Here the share of Sn replaced by Hf is varied until the band gap of GeSn5N8 (Pm) comes to 1.59 eV, allowing 0.02 eV either way. Each run is an r2SCAN calculation in the unnamed code. The atomic positions and cell shapes were taken from a prior PBE relaxation. Of all the settings one might want, only 0, 20, 60, 80 and 100 % can actually be computed.

At 60 % the result is 1.41 eV. The result falls short of the target, but one point gives no direction. A run at 0 % gives 0.47 eV.

Drawing a straight line through the last two points puts the target near 71 %. I used 80 %, the closest available setting, and got 1.54 eV. The change was in the right direction, only too small. Continuing to 100 % gives 1.59 eV. That falls within the tolerance around the target, which ends the search.